Tuning the band gap of YHSe (P-6m2) by strain along [11-20] under uniaxial stress

The question is which strain along [11-20] under uniaxial stress gives YHSe (P-6m2) a band gap of 1.377 eV, within 0.010 eV. Runs at several settings with LDA in VASP answer it. For reference, the available settings are -2.4, -1.2, 0, +1.2 and +2.4 %, and no others.

The search starts at 0 %, with a result of 1.307 eV. The first value falls short of the target. A second run at +1.2 % shows the direction of change and gives 1.238 eV. A straight line through the last two runs reaches the target at about -1.2 %. The nearest available setting is -1.2 %, which gives 1.377 eV. The value is now close enough to 1.377 eV, and the search ends after three runs.

For reference, the runs above are collected below in the order they were made.

| strain (%) | band gap (eV) |
|---|---|
| 0 | 1.307 |
| 1.2 | 1.238 |
| -1.2 | 1.377 |